Candidate by candidate, HSE06@PBE calculations in GPAW 26.7.0 test 10 crystals of space group Pm for a band gap within 0.03 eV of 1.35 eV. The structures come from an earlier relaxation with PBE+D3(BJ). The mean atomic mass of every candidate is already known, as the table below lists.

```json
[
  {"candidate": "Mg2BrCl3", "mean atomic mass (u)": 39},
  {"candidate": "W2Mo2Se5S3", "mean atomic mass (u)": 88},
  {"candidate": "ZrHfSeS5", "mean atomic mass (u)": 64},
  {"candidate": "Ga4Te2SeS", "mean atomic mass (u)": 81},
  {"candidate": "Bi4Sb4Te6Se3S3", "mean atomic mass (u)": 121},
  {"candidate": "Mo4Se7S", "mean atomic mass (u)": 81},
  {"candidate": "Sb8TeSe4S7", "mean atomic mass (u)": 82},
  {"candidate": "Hf2Se3S3", "mean atomic mass (u)": 86},
  {"candidate": "Sb2TeSeS", "mean atomic mass (u)": 96},
  {"candidate": "WMo3Te2Se3S3", "mean atomic mass (u)": 88}
]
```

Earlier results for crystals of space group Pm show that those with a higher mean atomic mass mostly have a smaller band gap. This trend guides the choice of candidates.

First up is W2Mo2Se5S3, yielding 1.18 eV.

Too low. We turn to Sb8TeSe4S7, whose mean atomic mass is lower at 82 u, and obtain 1.19 eV.

Since the value lies below the target, we choose Ga4Te2SeS for its lower mean atomic mass, 81 u. Its result is 1.03 eV.

The result for Ga4Te2SeS moves away from the target, against the rule of thumb, so the mean atomic mass is not all that counts. The search continues. To raise the value, we try ZrHfSeS5, with a mean atomic mass of 64 u, which is lower. It returns 1.37 eV.

The result meets the target of 1.35 eV, so this crystal is the answer.